Among 11 crystals of space group I-4m2, the search looks for one with a mean nearest-neighbour distance of 2.70 Å (within 0.04 Å). Each candidate is calculated separately with MACE-MPA-0 in MACE 0.3.16.

For every candidate, the mean atomic mass is already known. It is given in the following table.

| candidate | mean atomic mass (u) |
|---|---|
| CdNiPCl | 59.4 |
| MnNiSb | 78.5 |
| ZnPb2Se2S | 111.6 |
| YTaGe2O8 | 45.3 |
| AlGa2SbAs2 | 73.0 |
| GaGe | 71.2 |
| Si2Pb | 87.8 |
| GdGeSn | 116.2 |
| Hg3Te2S | 148.2 |
| Ge4Pb | 99.5 |
| Hf2WSiO8 | 58.1 |

For crystals of space group I-4m2, the mean atomic mass and the mean nearest-neighbour distance have mostly risen together in earlier results. Those with a higher mean atomic mass tend to have a larger mean nearest-neighbour distance, and this guides the choice.

1. First, CdNiPCl is calculated. Its mean nearest-neighbour distance is 2.48 Å.
2. That is below the target. The next candidate therefore has a higher mean atomic mass: MnNiSb, at 78.5 u, which gives 2.56 Å.
3. Drawing a straight line through the last two points gives a mean atomic mass of roughly 111.9 u for the target, and the nearest remaining candidate, ZnPb2Se2S (111.6 u), yields 2.70 Å.

This is the crystal that was looked for, found after three runs.